We calculate the minimum direct gap of 12 crystals of four elements one by one with r2SCAN+rVV10 in VASP until one lands within 0.100 eV of 0.570 eV. A prior PBE+D3(BJ) relaxation fixes the structures used here.

The following table gives the mean atomic mass of every candidate.

\begin{tabular}{lr}
\hline
candidate & mean atomic mass (u) \\
\hline
Sc2Sb2Te5Se (Cm) & 105.04 \\
NaBH4O4 (P2\_1/c) & 10.18 \\
HfSn3SeS7 (P3m1) & 69.83 \\
Mo4TeSeS6 (P3m1) & 65.23 \\
ZrTiI2N2 (Pmm2) & 70.15 \\
LaYGeI2 (R3m) & 110.85 \\
TaMo2SbO11 (R3m) & 44.71 \\
AlIn2B3N6 (P-6) & 31.09 \\
GeSn3SeS7 (P3m1) & 61.01 \\
AlB5P3N3 (C2) & 18.00 \\
CuBiI2Br2 (P2/m) & 114.36 \\
Ga2Tl2Se3S (P3m1) & 102.15 \\
\hline
\end{tabular}

Earlier results for crystals of four elements show that a higher mean atomic mass mostly goes with a smaller minimum direct gap. This guides the choice of the next candidate.

1. The search begins with TaMo2SbO11. Its minimum direct gap comes out at 3.358 eV.
2. To bring the value down, we pick a crystal with a higher mean atomic mass, LaYGeI2 at 110.85 u. It gives 0.660 eV.

That result matches the target within the tolerance, and this crystal is the one the search looks for.